For In4SbP3 (I-42m), the aim is a lattice parameter a of 6.1468 Å, within 0.0080 Å. The share of P replaced by As is varied, and each setting is calculated with PBEsol in VASP. The accessible settings are limited to 0, 33.3, 66.7 and 100 %.

A first run at 33.3 % gives 6.0886 Å. This value is too low. One run does not show which way to move, so a second run is made at 100 %. It gives 6.2016 Å.

Drawing a straight line through the two latest points places the target near 68 %. The run is made at 66.7 %, the nearest available setting, and gives 6.1458 Å. The target of 6.1468 Å is thus met within the tolerance. The search ends after three runs.